## The pressure at which Li2O (antifluorite) reaches a target band gap

To find the pressure for which the band gap of Li2O (antifluorite) is 5.851 eV (within 0.006 eV), I ran a series of r2SCAN calculations in Quantum ESPRESSO 7.5. Only 0, 1.5, 3, 4.5 and 6 GPa can be used as settings.

At 1.5 GPa, the first calculation yields 5.792 eV. The result falls short of the target, but from one run I cannot tell whether to increase or decrease the setting. A second run at 0 GPa gives 5.757 eV. Drawing a straight line through the two most recent results puts the target at roughly 4.0 GPa. The nearest setting I can use is 4.5 GPa. It gives 5.850 eV. The value is within the tolerance, so the search was complete after three runs.